**Which biaxial strain in the (001) plane brings FeNi (P4/mmm) to the wanted mean nearest-neighbour distance?**

At which biaxial strain in the (001) plane does the mean nearest-neighbour distance of FeNi (P4/mmm) come to 2.423 Å, within 0.003 Å? We run PBEsol calculations in VASP to find out. We restrict the search to -2, -1, 0, +1 and +2 %, since the setup allows runs at these settings only.

The first run, at 0 %, gives 2.473 Å. The current value is too high, and stretching a crystal usually moves its atoms apart. The next run therefore uses -1 % and returns 2.448 Å. By a linear estimate, the target lies at about -2.0 %. The run at -2 %, the nearest available setting, gives 2.423 Å. This falls within the tolerance, which completes the search in three runs.

The following table collects every run from the steps above in the order we carried them out.

| strain (%) | mean nearest-neighbour distance (Å) |
|---|---|
| 0 | 2.473 |
| -1 | 2.448 |
| -2 | 2.423 |